### Which of the crystals of space group P3m1 meets a target volume per atom

This search uses MACE-MPA-0 in MACE to calculate the volume per atom of 9 crystals of space group P3m1, one at a time, until one comes to 27.7 Å³ within 0.8 Å³.

Here is the mean atomic mass of every candidate, which is known beforehand.

| candidate | mean atomic mass (u) |
|---|---|
| Ge2C | 52.42 |
| SiSnPb4 | 162.60 |
| Hg4SeS3 | 122.19 |
| SrAlCdSi2 | 56.64 |
| TaNb3N4 | 64.46 |
| Co3Ir2Ru | 110.38 |
| AlIn3As3N | 76.28 |
| In4B2Sb5N | 91.98 |
| HgPbS2 | 117.98 |

The choice is guided by a trend seen earlier for crystals of space group P3m1: those with a higher mean atomic mass tend to have a larger volume per atom.

1. First up is In4B2Sb5N, which gives 24.4 Å³.
2. Since the value falls short, we turn to Co3Ir2Ru, with a higher mean atomic mass of 110.38 u. The result is 12.9 Å³.
3. Against the rule of thumb, Co3Ir2Ru took the result further from the target. Clearly mean atomic mass is not the whole story, and we continue. Since the value falls short, we turn to SiSnPb4, with a higher mean atomic mass of 162.60 u. The result is 36.8 Å³.
4. Above target. Next is Hg4SeS3, chosen for its lower mean atomic mass (122.19 u), and it gives 28.1 Å³.

This is the crystal we were looking for, found after four runs.